# The biaxial strain in the (0001) plane at which ScGa2InO6 (R3) reaches a given volume per atom

The question here is what biaxial strain in the (0001) plane brings the volume per atom of ScGa2InO6 (R3) to 11.201 Å³, within 0.020 Å³. Runs with PET-OMat-S in UPET are used to find it. Within this data set, results can only be looked up at -3, -2, -1 and 0 %.

Starting at 0 %, the calculation gives 11.320 Å³.

We know that stretching a crystal usually gives it more volume. With the value so far too high, the next run is placed at −1 %. It gives 11.187 Å³.

This meets the target of 11.201 Å³ within the tolerance. The search took two runs in total.